Crystals of space group Cm that contain phosphorus: locating a target shear modulus

Calculations with SevenNet-l3i5 in SevenNet, done one candidate at a time, are used to find which of 13 crystals of space group Cm that contain phosphorus has a shear modulus of 22 GPa within 2 GPa.

Below, the formation energy of each candidate is given as found in earlier calculations.

| candidate | formation energy (eV/atom) |
|---|---|
| In7SbAs2P4 | −0.209 |
| Ga7SbAs2P4 | −0.341 |
| AlGa4SbAs2P2 | −0.350 |
| Ga5InSb3AsP2 | −0.228 |
| TaWMoAsP2 | −0.534 |
| AlGa6As5P2 | −0.393 |
| In5As4P | −0.236 |
| Al7SbAs2P4 | −0.511 |
| Ga4In2AsP5 | −0.334 |
| Al6Sb3AsP2 | −0.321 |
| Ga6PN5 | −0.322 |
| Al2GaIn5As2P6 | −0.315 |
| AlGa2In2P5 | −0.383 |

Earlier results for crystals of space group Cm that contain phosphorus show that those with a higher formation energy mostly have a lower shear modulus. This guides the choice among the candidates. A first calculation, for Al6Sb3AsP2, yields 26 GPa. With the result too high, Al2GaIn5As2P6 is chosen for its higher formation energy of −0.315 eV/atom. It returns 34 GPa. The rule of thumb fails for Al2GaIn5As2P6, whose result moved away from the target. The search continues with this in mind, as formation energy is not all that matters. Since the result exceeds the target, In5As4P follows, its formation energy being higher at −0.236 eV/atom. The result is 23 GPa. With 23 GPa, In5As4P meets the target of 22 GPa. The search took three runs.